The question was which of 15 crystals that contain tungsten came to a density of 6.8 g/cm³, within 0.2 g/cm³. Candidates were calculated one after the other with PBE+D3(BJ) in the unnamed plane-wave code. Known beforehand, the mean atomic mass of each candidate is listed below.

| candidate | mean atomic mass (u) |
|---|---|
| RuWO4 (P-6m2) | 58 |
| TiWSnSe6 (Cm) | 92 |
| W4Se7S (Pm) | 110 |
| W3MoSe8 (Pmm2) | 107 |
| WSeS (R3m) | 98 |
| W2Mo2Se7S (Cm) | 95 |
| W2Se3O3 (Cmm2) | 82 |
| WTeSe (P6_3mc) | 130 |
| VWSe2S2 (P3m1) | 76 |
| WMoTe4 (Pmn2_1) | 132 |
| TaWSeS3 (P3m1) | 90 |
| NbWSe2S2 (P-6m2) | 83 |
| NbWMo2S8 (Cm) | 60 |
| W2S3O3 (Cmm2) | 64 |
| WSeS (C2/m) | 98 |

Among crystals that contain tungsten, a higher mean atomic mass had mostly gone with a higher density in earlier results. The search was steered by this. The first crystal calculated was W2S3O3, with a result of 4.7 g/cm³. Too low, so a crystal with a higher mean atomic mass was taken next: W2Mo2Se7S (mean atomic mass 95 u). It gave 8.1 g/cm³. Fitting a straight line to the last two results pointed to a mean atomic mass of about 83 u. Next was NbWSe2S2, with 83 u, the nearest available. Result: 7.2 g/cm³. A linear estimate gave a mean atomic mass of about 78 u for the target. Among the remaining crystals, VWSe2S2 (76 u) came nearest. It gave 6.9 g/cm³. That matched the target of 6.8 g/cm³ within the tolerance, and the search among crystals stopped here.